For ReCl6 (R-3), the pressure is sought at which the density of states near the Fermi level equals 0.416 states/eV per atom to within 0.006 states/eV per atom. The density of states near the Fermi level is calculated with r2SCAN+rVV10 using VASP 6.6.1. Calculations could be carried out only at the following settings: 0, 2, 4 and 6 GPa.

At 0 GPa, the result was 0.507 states/eV per atom. Because the first run was made at the extreme setting and its result was too high, the search can proceed in one direction only. The run at 2 GPa followed and gave 0.446 states/eV per atom. The target was approached but not reached. The next run was therefore made further along, at 4 GPa, and it gave 0.412 states/eV per atom. The result agrees with the target of 0.416 states/eV per atom within the tolerance, so no further runs are needed. The search took three runs. For a result of exactly 0.416 states/eV per atom, interpolation between the runs indicates about 3.76 GPa.

A complete record of the runs, arranged in the order in which they were performed, is given below.

```
pressure (GPa)  DOS within 0.2 eV of the Fermi level (states/eV per atom)
0                                                                   0.507
2                                                                   0.446
4                                                                   0.412
```